The objective is a lattice parameter a of 5.32 Å for GeS (rock salt), to within 0.01 Å, by adjusting the pressure. Each run is a PET-OMat-S calculation in UPET. Calculations are available only at the following settings: 0, 2.5, 5 and 7.5 GPa.

The first run, at 0 GPa, gives 5.44 Å. The value so far is too high. Since pressure usually shortens the lattice parameters, the next run uses 2.5 GPa, which gives 5.37 Å. The linear estimate based on the last two runs is approximately 4.3 GPa. The closest setting that can be used is 5 GPa, and it yields 5.32 Å. The result agrees with the target of 5.32 Å within the tolerance, so no further runs are needed.

A summary of the runs, arranged in the order in which they were made, is given in the following table.

```
pressure (GPa)  a (Å)
0                5.44
2.5              5.37
5                5.32
```